# Minimum direct gap among crystals that contain aluminium

The target is a minimum direct gap of 5.87 eV, within 0.10 eV. The candidates are 9 crystals that contain aluminium. They are calculated one after the other with WC in Quantum ESPRESSO 7.5. The crystal structures were relaxed beforehand with PBEsol. The following table gives the mean atomic mass, known in advance, for all candidates:

```json
[
  {"candidate": "Al3In2As3P2", "structure": "R3m", "mean atomic mass (u)": 60},
  {"candidate": "AlCuSe2", "structure": "I-42d", "mean atomic mass (u)": 62},
  {"candidate": "AlGa2InO6", "structure": "R3", "mean atomic mass (u)": 38},
  {"candidate": "Al2O3", "structure": "R-3", "mean atomic mass (u)": 20},
  {"candidate": "Al2Ga3InN6", "structure": "Cm", "mean atomic mass (u)": 38},
  {"candidate": "MgAlGaO4", "structure": "R3m", "mean atomic mass (u)": 26},
  {"candidate": "Al2SbAs", "structure": "P-4m2", "mean atomic mass (u)": 63},
  {"candidate": "Al2InN3", "structure": "I-4m2", "mean atomic mass (u)": 35},
  {"candidate": "YAlO3", "structure": "R32", "mean atomic mass (u)": 33}
]
```

Among crystals that contain aluminium, those with a higher mean atomic mass mostly have a smaller minimum direct gap. We use this trend to choose the next candidate.

1. The first candidate is YAlO3. Its minimum direct gap comes out at 4.25 eV.
2. Too low. Next comes Al2O3, whose mean atomic mass is lower at 20 u. Its result is 5.85 eV.

This is within the tolerance. The search is complete.